**Finding the biaxial strain in the (110) plane that gives BaSrTi2O6 (Fm-3m) the wanted volume per atom**

Here the target is a volume per atom of 12.45 Å³ for BaSrTi2O6 (Fm-3m), within 0.01 Å³, and the quantity we vary is the biaxial strain in the (110) plane. Calculations are done with PET-OMat-S+D3(BJ) in UPET. Keep in mind that calculations are available only at 0, +0.5, +1 and +1.5 %, so the answer has to be one of these settings.

A first run at +1.5 % gives 12.72 Å³. So far the result is too high. Recall that stretching a crystal usually gives it more volume. Following that, we try +0.5 % next and obtain 12.54 Å³.

Drawing a straight line through the last two results, we expect the target at about 0.00 %. The nearest setting we can use is 0 %, and it gives 12.45 Å³. That is close enough to the target of 12.45 Å³, and the search ends after three runs.